Using HSE06+D4 in the unnamed plane-wave code, I look for the thickness of a film with (11-20) faces at which GaInBiAs (R3m) reaches an ionisation energy of 5.04 eV, within 0.02 eV. The geometries come from an earlier relaxation with PBEsol. Runs are available at 4.4, 6.6, 8.8 and 11 Å and at no other settings.

Run one, at 6.6 Å: 4.73 eV. The value falls short of the target. With only one run I cannot tell which way to go, so I try 8.8 Å, which gives 4.71 eV.

The value moved away from the target, so I go the other way, to 4.4 Å. It gives 5.03 eV. That is within the tolerance, so the search ends here.